The question was which of these 11 selenium vacancies in crystals that contain sulfur reaches a defect formation energy of 3.815 eV, give or take 0.070 eV. I worked through them one by one with PBE+D3(BJ) in VASP. Earlier calculations give the maximum shift of a host atom for each candidate, as follows:

```
candidate   crystal structure                                                                  defect  max. shift of a host atom (Å)
ZrHfSe3S                 P3m1                              Se vacancy (site 1 of 3), cell of 23 atoms                            0.0
NbW3Se4S4                P3m1                              Se vacancy (site 3 of 4), cell of 35 atoms                            0.1
Hf2TeSe2S                P3m1                              Se vacancy (site 1 of 2), cell of 23 atoms                            0.0
Ga4TeSeS2                P3m1                                            Se vacancy, cell of 31 atoms                            0.2
MoSeS                   P-6m2                                            Se vacancy, cell of 23 atoms                            0.1
Ti2SeS3                  P3m1                                            Se vacancy, cell of 23 atoms                            0.8
Nb2SeS3                  P3m1                                            Se vacancy, cell of 23 atoms                            0.4
ZrHf2Se2S4               C2/m                                            Se vacancy, cell of 26 atoms                            0.3
Ga2SeS                 P6_3mc  Se vacancy, −1.5% biaxial strain in the (0001) plane, cell of 31 atoms                            0.2
TaSeS                    P3m1                              Se vacancy (site 1 of 4), cell of 35 atoms                            0.6
In2SeS                  P-6m2                                            Se vacancy, cell of 31 atoms                            0.3
```

The choice was guided by earlier results on selenium vacancies in crystals that contain sulfur: those with a larger maximum shift of a host atom mostly have a lower defect formation energy.

The first candidate was the Se vacancy in Nb2SeS3. Its defect formation energy is 2.168 eV. As the last result was too low, the search moved to a smaller maximum shift of a host atom and took the Se vacancy in ZrHfSe3S (0.0 Å), giving 3.799 eV. So this one fits, and I did not need to look further.